Which of 9 films with (100) faces that contain oxygen has an ionisation energy of 7.553 eV, within 0.070 eV? To answer this, candidates are calculated one after another using PBEsol+D3(BJ) in GPAW 26.7.0. The crystal structures were relaxed beforehand with PBEsol, a different method from the one used for the values here.

The candidates and their band gap, as obtained in earlier calculations, are tabulated below.

\begin{tabular}{lrrr}
\hline
candidate & crystal structure & film & band gap (eV) \\
\hline
SiGeO4(100) & C2/m & 13.1 Å & 0.16 \\
SnSiO4(100) & Pmn2\_1 & 5.9 Å & 1.41 \\
SiO2(100) & rutile & 6.3 Å & 4.69 \\
Ga2O3(100) & – & 12 Å, Ga at the surface & 2.19 \\
SnO2(100) & P4\_2/mnm & 11.9 Å & 1.47 \\
ZnSiO3(100) & C2/m & 11.8 Å & 1.52 \\
AlGa3O6(100) & – & 12 Å, Al at the surface & 2.56 \\
Ga3InO6(100) & – & 12 Å, In at the surface & 2.13 \\
GeO2(100) & P4\_12\_12 & 7.5 Å & 2.69 \\
\hline
\end{tabular}

Among films with (100) faces that contain oxygen, a larger band gap has mostly gone with a higher ionisation energy in earlier results. This trend is used to choose which candidate to try.

A first calculation, for SiO2(100), returns 8.746 eV.

This is too high, so a crystal with a smaller band gap comes next: AlGa3O6(100), whose band gap is 2.56 eV. It gives 6.805 eV.

With the value below the target, a candidate with a larger band gap is needed, and GeO2(100) (2.69 eV) gives 7.550 eV.

That matches the target of 7.553 eV to within tolerance, so this crystal is the one sought, found after three runs.